At which pressure does CuH4C5SN3 (P2_1) attain a band gap of 1.42 eV within 0.01 eV? I address this question with r2SCAN+D3(BJ) in VASP. Calculations were feasible at 0, 2, 4 and 6 GPa and at no other setting.

At 4 GPa, the first calculation yields 1.38 eV. The value lies below the target. With only one point I cannot tell the direction, so I try 0 GPa next and obtain 1.47 eV. Following a straight line through the last two runs, the target should lie near 2.2 GPa. The nearest available setting, 2 GPa, gives 1.42 eV. This matches the target of 1.42 eV within the tolerance, so I stopped the search after three runs.